The aim is the share of P replaced by N at which AlGa4P5 (Imm2) has a lattice parameter a of 3.823 Å, to within 0.030 Å. Calculations use SevenNet-0 in SevenNet 0.13.0. Runs are restricted to 0, 20, 60, 80 and 100 %, and the search is confined to these settings.

A first run at 60 % yields 3.507 Å. Too low, but the direction is not yet clear from a single run. A second run at 80 % gives 3.327 Å. A linear estimate puts the target at roughly 25 %, so the next run is at 20 %, the closest setting. It gives 3.815 Å. Since the result is within the tolerance, the search ends.